Tuning the volume per atom of In3Ag7 (P3m1) by biaxial strain in the (0001) plane

To pin down the biaxial strain in the (0001) plane at which In3Ag7 (P3m1) had a volume per atom of 18.749 Å³, within 0.020 Å³, a series of PBE+D3(BJ) runs was made in GPAW. Only a fixed set of settings was available for the simulations: -2.25, -1.5, -0.75 and 0 %.

A first calculation at 0 % yielded 19.070 Å³.

The value so far was too high. Since stretching a crystal usually gives it more volume, the next run used -1.5 %, which gave 18.759 Å³. That was close enough to 18.749 Å³, and the search ended after two runs.